Target: a change in volume per atom of −1.96 % for CuAu (P4/mmm), within 0.10 %. Setting: pressure. Method: PBE in VASP. For this, the options are 1.5, 3, 4.5 and 6 GPa, with nothing outside that list.

The search opens with a run at 1.5 GPa. The result is −1.04 %. Run one used an extreme setting, and its value was too high. That leaves settings on one side only, and 3 GPa comes next, giving −2.01 %. That is within tolerance of the target, so the search stops here after two runs. For exactly −1.96 %, interpolating between the runs gives a setting of about 2.92 GPa.